Which of 10 crystals that contain zinc has a formation energy of -1.98 eV/atom, to within 0.07 eV/atom? Each candidate is calculated in turn with PBEsol in Quantum ESPRESSO.

The table below gives the known mean atomic mass of every candidate.

| candidate | structure | mean atomic mass (u) |
|---|---|---|
| ZnAl2 | Immm | 40 |
| Zn2Ni3Sn2 | C2/m | 78 |
| TiZn2Pt | Heusler | 93 |
| ZnGa2Se4 | Ama2 | 74 |
| Zr4ZnPt | C2/m | 104 |
| ZnPbTe2 | R-3m | 132 |
| ZnGa2O4 | spinel | 38 |
| Mg2ZnCdSe2S2 | Cmm2 | 56 |
| MgZn3Hg2Te6 | Cm | 116 |
| Mg3Zn5O8 | Pm | 33 |

Earlier results for crystals that contain zinc show that those with a higher mean atomic mass mostly have a higher formation energy, which guides the choice of candidate.

1. The first candidate is Mg2ZnCdSe2S2, with a formation energy of -0.97 eV/atom.
2. Since this lies above the target, the next candidate is Mg3Zn5O8, with a lower mean atomic mass of 33 u. It gives -1.93 eV/atom.

This is the crystal that matches -1.98 eV/atom, so the search finishes here.